We looked for a crystal with a Debye temperature of 356.64 K, give or take 6.00 K, among 10 crystals of space group Pm-3n. Candidates were calculated one by one with SevenNet-0 in SevenNet 0.13.0. Here is the mean nearest-neighbour distance for each candidate, taken from earlier calculations.

```
candidate  mean nearest-neighbour distance (Å)
Nb3Ni                                    2.628
ReMo3                                    2.585
Nb3Bi                                    2.779
Ta3Sb                                    2.729
Nb3Hg                                    2.734
Zr3Tl                                    2.929
V3Ni                                     2.409
Nb3Sb                                    2.735
Ta3Au                                    2.702
Nb3Co                                    2.614
```

Among crystals of space group Pm-3n, a larger mean nearest-neighbour distance has mostly gone with a lower Debye temperature in earlier results, and the search uses that as a guide.

1. First up is Nb3Co. Its Debye temperature comes out at 318.39 K.
2. The result is below the target, so the next candidate should have a smaller mean nearest-neighbour distance. ReMo3, with 2.585 Å, comes out at 334.14 K.
3. That is too low, so next comes a crystal with a smaller mean nearest-neighbour distance: V3Ni, at 2.409 Å. It gives 355.45 K.

This is the crystal the search was after, found after three runs.